# Tuning the volume per atom of ZrSiC2 (P3m1) by means of the strain along [1-100] under uniaxial stress

The aim here is to find the strain along [1-100] under uniaxial stress at which ZrSiC2 (P3m1) has a volume per atom of 13.607 Å³, within 0.010 Å³, using PET-MAD-S 1.6 calculations in UPET. The workflow supports runs at the following settings only: 0, +1, +2 and +3 %.

A first calculation at 0 % returns 13.374 Å³.

At this point the result is too low. It is known that stretching a crystal usually gives it more volume, so the search moves to +2 %, obtaining 13.531 Å³.

The last two runs, joined by a straight line, point to about +3.0 %. Running at the nearest available setting, +3 %, gives 13.608 Å³.

With this value inside the tolerance, the workflow finishes.